Target: a transverse speed of sound of 5.3 km/s ± 0.1 km/s, among 16 crystals of space group P4/mmm that contain carbon. Each transverse speed of sound is calculated individually with SevenNet-0 in SevenNet 0.13.0.

The candidates and their known mean atomic masses are listed here.

| candidate | mean atomic mass (u) |
|---|---|
| ZrInCN | 58 |
| TaNbC2 | 74 |
| TaMoC2 | 75 |
| HfTiCO | 64 |
| ZrTiC2 | 41 |
| Cd2Co6CN | 60 |
| Ti2CN | 30 |
| TiTaC2 | 63 |
| TiWC2 | 64 |
| TiNbC2 | 41 |
| Nb2CN | 53 |
| CrInCN | 48 |
| Zr2Hf2C | 110 |
| TaVC2 | 64 |
| Cd2Fe6CN | 59 |
| ZrHfCO | 74 |

In earlier results for crystals of space group P4/mmm that contain carbon, the transverse speed of sound is mostly lower where the mean atomic mass is higher. The search relies on this within these crystals.

For Cd2Fe6CN, the first candidate, the calculated transverse speed of sound is 2.7 km/s.

That is too low, so a crystal with a lower mean atomic mass comes next: Ti2CN, with a mean atomic mass of 30 u. It gives 5.6 km/s.

Too high. The next candidate, ZrTiC2, has a higher mean atomic mass of 41 u and gives 5.3 km/s.

This crystal matches the target of 5.3 km/s, and the search ends after three runs.